Finding a target mean nearest-neighbour distance among crystals that contain arsenic

This search looks for a crystal with a mean nearest-neighbour distance of 2.1074 Å, within 0.0200 Å, among 15 crystals that contain arsenic. Each candidate in turn gets a PBEsol calculation in the unnamed plane-wave code. We already know the mean atomic mass of each candidate. The values follow.

```
candidate     structure  mean atomic mass (u)
AlGa3In2As6        C222                  76.3
Al3In2As4P         Imm2                  64.1
Al4GaAs5            R3m                  55.2
Hf4BiAsP2         P-6m2                 132.5
ScIrAs            P-62m                 104.0
Al2BSb2As            Cm                  63.9
AlAsN2             P3m1                  32.5
MnAs          NiAs type                  64.9
Ga6Sb3As2P         P3m1                  80.4
LaAs          rock salt                 106.9
Ga2In2AsN3           Pm                  60.8
AlGaIn3As5           Cm                  81.6
Ba2InAsO6        P4/mmm                  56.0
AlGa2InBi3As         Cm                 122.9
TaNbAsP            Imm2                  94.9
```

Earlier results for crystals that contain arsenic show that those with a higher mean atomic mass mostly have a larger mean nearest-neighbour distance. This guides the choice of the next candidate.

A calculation on AlAsN2 opens the search and returns 1.9155 Å.

Since the value is too low, the next choice is Ba2InAsO6, with a higher mean atomic mass of 56.0 u. The calculation returns 2.1194 Å.

With 2.1194 Å, Ba2InAsO6 falls within the tolerance, and the search stops after two runs.